# Search over strain along [110] under uniaxial stress for a given volume per atom of CuPt7 (Fm-3m)

Using VASP with PBEsol, a series of runs is made to locate the strain along [110] under uniaxial stress at which the volume per atom of CuPt7 (Fm-3m) matches 14.603 Å³ to within 0.005 Å³. Only the settings -1, -0.5, 0, +0.5 and +1 % are available for these runs.

At -0.5 %, the starting point, the result is 14.578 Å³.

The value so far is too low. Since stretching a crystal usually gives it more volume, the next setting lies on the side this indicates, and 0 % gives 14.601 Å³.

That lies within tolerance of the target of 14.603 Å³, and the search stops after two runs.